How the biaxial strain in the (0001) plane can be chosen to give W4Te5Se3 (P3m1) a required minimum direct gap

The task is to find the biaxial strain in the (0001) plane at which W4Te5Se3 (P3m1) has a minimum direct gap of 0.799 eV, allowing a deviation of 0.010 eV. To do so, we perform calculations with rev-vdW-DF2 in VASP. It should be kept in mind that runs are possible at -0.8, 0, +0.8 and +1.6 % and at no other settings.

At -0.8 %, the calculated value is 0.983 eV.

Since the first run sat at the edge of the available settings and its value was too high, the remaining settings all lie on one side. Of these, +0.8 % is tried next and gives 0.793 eV.

The result meets the target of 0.799 eV within the tolerance, and no further runs are needed.